### Which strain along [111] under uniaxial stress gives AlN (zinc blende) the wanted volume per atom

Using PBE in Quantum ESPRESSO 7.5, I searched for the strain along [111] under uniaxial stress at which AlN (zinc blende) has a volume per atom of 10.605 Å³, to within 0.009 Å³. The available runs cover -0.75, 0, +0.75 and +1.5 % and nothing in between.

I start at 0 % and get 10.667 Å³.

At this point the value was too high, and it is known that stretching a crystal usually gives it more volume. Following that, I tried -0.75 %, which gave 10.611 Å³. That is within the tolerance, so I ended the search here after two runs.